We search for the strain along [100] under uniaxial stress that brings the volume per atom of Ni3Sn4 (C2/m) to 17.45 Å³, allowing 0.01 Å³, using r2SCAN in the unnamed code. Runs are possible only at -3.6, -2.4, -1.2 and 0 %, so the answer is limited to these settings.

A first run at -1.2 % yields 17.63 Å³. The current result is too high, and stretching a crystal usually gives it more volume. The search accordingly continues with -3.6 % and obtains 17.45 Å³. This is within the tolerance, so the search stops here.